We require the biaxial strain in the (001) plane that brings the volume per atom of BeCl2 (Ibam) to 22.331 Å³ (tolerance 0.080 Å³). Runs were made with UPET at the PET-OMat-S+D3(BJ) level. Runs are limited to 0, +1.2, +2.4 and +3.6 %, and no intermediate settings are available.

A first calculation at 0 % yields 21.876 Å³. Because stretching a crystal usually gives it more volume, a value that is too low points towards +2.4 %. That setting is run next and yields 22.861 Å³.

A straight line through the last two runs reaches the target at about +1.1 %. The nearest available setting is +1.2 %, which gives 22.353 Å³. This meets the target of 22.331 Å³ within tolerance. The search is complete after three runs.

The runs described above are listed below in the order in which they were carried out.

| strain (%) | volume per atom (Å³) |
|---|---|
| 0 | 21.876 |
| 2.4 | 22.861 |
| 1.2 | 22.353 |